Calculations with PBEsol in VASP are used to find a suitable strain along [001] under uniaxial stress for Mn3NiN (Pm-3m). The target is a net spin moment per atom of 1.37 μB. The tolerance is 0.01 μB. Only the settings -0.75, 0, +0.75 and +1.5 % are available for runs.

The search starts at -0.75 %. The result is 1.34 μB. The first run used the setting at one end of the range, and its value is too low. Only settings on one side of it remain. The next run uses +0.75 %. It gives 1.40 μB. The last two results define a straight line. This line meets the target at about 0.00 %. The next run uses the nearest setting, 0 %, and gives 1.38 μB. This meets the tolerance. The workflow ends the search.